Aim of this series: pick out, from 10 crystals that contain tin, a crystal with a mean nearest-neighbour distance of 1.96 Å within 0.03 Å, calculating one candidate at a time with PBEsol in VASP.

The mean atomic mass of each candidate was already known:

```
candidate,mean atomic mass (u)
Zn2GeSnP4 (I-4),55.75
ZnCuSn4O10 (Amm2),47.73
InAu3Sn (P2/m),164.89
Ta3Nb3Sn2 (Pmm2),132.37
CuAgPdSn (Pmmm),99.14
WSnO4 (Cmmm),61.09
Cu3Sn (Pmmn),77.34
GeSn3O8 (Immm),46.40
SiGeSn2O8 (Pmmm),38.84
Hf3SnS8 (P2),75.89
```

Previous results for crystals that contain tin had shown that the mean nearest-neighbour distance was mostly larger where the mean atomic mass was higher. This was used to pick candidates.

First candidate: Cu3Sn. Its mean nearest-neighbour distance came out as 2.60 Å.

Result too high. Moved to a lower mean atomic mass with SiGeSn2O8 (38.84 u): 1.91 Å.

From a straight line through the last two points, the target lay at a mean atomic mass of about 41.63 u. GeSn3O8, at 46.40 u, was the closest match left, and it gave 1.97 Å.

That matched the target of 1.96 Å within the tolerance, and the search among crystals stopped here.